At what strain along [1-100] under uniaxial stress does the minimum optical phonon frequency of Sc2AlN3 (P-3m1) reach 182.2 cm⁻¹, within 0.5 cm⁻¹? Calculations with PBEsol in VASP answer this. For this search, the available settings are 0, +1, +2 and +3 %. Values in between cannot be calculated.

The first run, at 0 %, gives 185.7 cm⁻¹. Because the first run sat at the end of the range and came out too high, only one side can be searched. +1 % is tried next. It yields 182.5 cm⁻¹. This is within the tolerance. The search ends.